We look for the share of H replaced by I at which the transverse speed of sound of LiH (rock salt) reaches 5.12 km/s within 0.90 km/s, and answer this with LDA calculations in Quantum ESPRESSO 7.5. The available settings are 0, 25, 75 and 100 %, and no others.

The search begins at 25 %, where the result is 3.08 km/s.

The value is too low. With only one run we cannot tell the direction, so we try 0 % as well and obtain 7.44 km/s.

Since 0 % and 25 % are adjacent settings whose results lie on either side of 5.12 km/s, and neither lies within the tolerance, the search stops here. It reports 25 % as the closest, with 3.08 km/s, and estimates from a straight line that the target corresponds to about 13 %.